Target: a volume per atom of 22.631 Å³ for InP (wurtzite), within 0.200 Å³. To get there, the share of In replaced by Al is changed and each run is calculated in UPET 0.3.1 with PET-OMAD-S. The available settings are 0, 16.7, 50, 83.3 and 100 %, and no others can be run.

The first setting tried is 100 %, which gives 20.481 Å³. Too low on the first run, which already used an extreme setting. The remaining choices all lie on one side. Trying 50 %: 22.755 Å³. This meets the target of 22.631 Å³. Search ends.